The aim is to find which of 13 crystals that contain antimony has an effective hole mass of 0.511 mₑ, to within 0.040 mₑ. The effective hole mass is calculated for one candidate at a time with PBE+D3(BJ) in the unnamed code.

Each candidate's minimum direct gap is already known from earlier work and is given in the table below.

<table>
<tr><th>candidate</th><th>structure</th><th>minimum direct gap (eV)</th></tr>
<tr><td>Sb2Te2S</td><td>R3m</td><td>0.451</td></tr>
<tr><td>Bi3SbS6</td><td>R-3m</td><td>0.385</td></tr>
<tr><td>NbSbS4</td><td>I-4</td><td>0.628</td></tr>
<tr><td>InSb3S6</td><td>R3m</td><td>0.433</td></tr>
<tr><td>Sb2TeSeS</td><td>R3m</td><td>0.491</td></tr>
<tr><td>Sb4S3O3</td><td>C2</td><td>1.838</td></tr>
<tr><td>Al2SbAs</td><td>P3m1</td><td>0.370</td></tr>
<tr><td>InBi2SbTe4S2</td><td>Pm</td><td>0.550</td></tr>
<tr><td>AgSbCl4</td><td>P3m1</td><td>1.323</td></tr>
<tr><td>LiSbO2</td><td>P3m1</td><td>1.812</td></tr>
<tr><td>AgSbBr4</td><td>P3m1</td><td>1.147</td></tr>
<tr><td>TaSbC2</td><td>R3m</td><td>1.500</td></tr>
<tr><td>MgSbSe3</td><td>R-3</td><td>1.086</td></tr>
</table>

The choice is guided by earlier results for crystals that contain antimony: in these, the effective hole mass is mostly larger where the minimum direct gap is larger.

1. The first candidate is Bi3SbS6, with an effective hole mass of 0.357 mₑ.
2. As the result is too low, the search moves to a larger minimum direct gap, choosing InBi2SbTe4S2 (0.550 eV). This gives 0.207 mₑ.
3. For InBi2SbTe4S2 the result moves away from the target, which shows that the minimum direct gap does not decide everything. As the result is too low, the search moves to a larger minimum direct gap, choosing MgSbSe3 (1.086 eV). This gives 0.905 mₑ.
4. A linear estimate from the last two results points to a minimum direct gap of roughly 0.783 eV. The closest remaining candidate is NbSbS4, at 0.628 eV, which gives 0.495 mₑ.

With this result the crystal sought has been found, and the search ends.